## The formation energy of ScInN2 (Cm) as a function of share of In replaced by Al: work so far

Using PBEsol in VASP 6.6.1, we search for the share of In replaced by Al that brings the formation energy of ScInN2 (Cm) to -1.137 eV/atom, accepting any result within 0.030 eV/atom. Only the settings 0, 33.3, 66.7 and 100 % are available for runs.

Our first calculation was done at 0 %. It gives -0.932 eV/atom. The first run already used the setting at the end of the range, and its value came out too high. Only settings on one side remain, so the next run used 66.7 %, which gave -1.383 eV/atom. Drawing a straight line through the last two results puts the target at roughly 30 %. The next run was therefore at 33.3 %, the nearest available setting, and gives -1.131 eV/atom. The value is within the tolerance, and we stopped the search at this point, after three runs in total.

For reference, all of these runs are collected in the following table in the order they were carried out.

| share replaced (%) | formation energy (eV/atom) |
|---|---|
| 0 | -0.932 |
| 66.7 | -1.383 |
| 33.3 | -1.131 |